This search looks among 8 films with (110) faces for one with an ionisation energy of 5.600 eV, within 0.030 eV. Candidates are calculated one by one with PBE+D4 in CP2K. These calculations start from structures relaxed with a different method, PBEsol.

Earlier calculations give the band gap of each candidate. The table lists these values.

| candidate | crystal structure | film | band gap (eV) |
|---|---|---|---|
| ZnCdTe2(110) | I-42d | 8.9 Å | 1.72 |
| InAs(110) | zinc blende | 8.6 Å | 0.88 |
| AlSb(110) | zinc blende | 4.4 Å | 1.43 |
| NaCl(110) | rock salt | 9.9 Å | 4.26 |
| AlCuTe2(110) | I-42d | 4.2 Å | 1.78 |
| GaP(110) | zinc blende | 3.8 Å | 1.82 |
| InP(110) | zinc blende | 10.4 Å | 1.10 |
| GaB2As3(110) | Cmc2_1 | 10.7 Å | 0.87 |

We choose candidates using a trend in earlier results for films with (110) faces. In these, the ionisation energy is mostly higher when the band gap is larger.

We start with AlSb(110), which gives 5.259 eV.

This is under the target. Next is GaP(110), with a larger band gap of 1.82 eV. The result is 5.593 eV.

This crystal meets the target. The search took two runs.